The task was to find a crystal with a density of 4.6 g/cm³, within 0.2 g/cm³, among 11 crystals that contain silver. Calculations used PBE in Quantum ESPRESSO, one crystal after another.

The table below lists the known mean atomic mass of each candidate.

```
candidate   structure  mean atomic mass (u)
Al3Ag      Cu3Au type                  47.2
CdAg             R-3m                 110.1
AlCuAgPt         Pmmm                  98.4
LaAg3B2        P6/mmm                  80.7
CuAg5Sn2           Pm                 105.0
CoAgO2           R-3m                  49.7
CrAgO2           R-3m                  48.0
Ag2H2SO            Pm                  44.3
AgBiSe2        P4/mmm                 118.7
SrAgAs       P6_3/mmc                  90.1
Y2GaAg         P4/mmm                  88.9
```

For crystals that contain silver, earlier data linked mean atomic mass and density. A higher mean atomic mass mostly came with a higher density. That guided which candidate we tried.

Y2GaAg was calculated first. The density was 6.3 g/cm³. Above the target. A crystal with a lower mean atomic mass was needed. We took LaAg3B2 (80.7 u), which gave 8.2 g/cm³. Against the rule of thumb, LaAg3B2 took us further from the target. Clearly mean atomic mass was not the only factor. The search continued. Since the result is too high, the next candidate has a lower mean atomic mass. Ag2H2SO (44.3 u) gives 4.7 g/cm³. This crystal met the target of 4.6 g/cm³. The search ended.